## Searching crystals that contain indium for a target maximum zone-centre phonon frequency without LO shift

One candidate at a time, PBE calculations in the unnamed plane-wave code give the maximum zone-centre phonon frequency without LO shift of 9 crystals that contain indium, with the aim of reaching 344 cm⁻¹ within 10 cm⁻¹.

The table below gives the known mean atomic mass of each candidate.

| candidate | mean atomic mass (u) |
|---|---|
| Sc2InCuO4 (P-6m2) | 41.5 |
| Al4In4Sb3AsP4 (R3m) | 70.7 |
| Ta2InMo (Heusler) | 143.2 |
| In3BAs2P2 (R3m) | 70.9 |
| Ga2InAs2P (P3m1) | 72.5 |
| AlInAs2 (R3m) | 72.9 |
| GaIn2As2P (P3m1) | 80.0 |
| V3InN4 (Pm-3m) | 40.5 |
| InCuSe2 (P6_3/mmc) | 84.1 |

Since earlier results for crystals that contain indium show that those with a higher mean atomic mass mostly have a lower maximum zone-centre phonon frequency without LO shift, the mean atomic mass of each candidate offered a guide to where its maximum zone-centre phonon frequency without LO shift would lie.

Al4In4Sb3AsP4 is calculated first. Its maximum zone-centre phonon frequency without LO shift is 405 cm⁻¹.

With the value too high, a candidate with a higher mean atomic mass follows. GaIn2As2P, whose mean atomic mass is 80.0 u, gives 334 cm⁻¹.

This is the crystal sought, since its result meets the target of 344 cm⁻¹.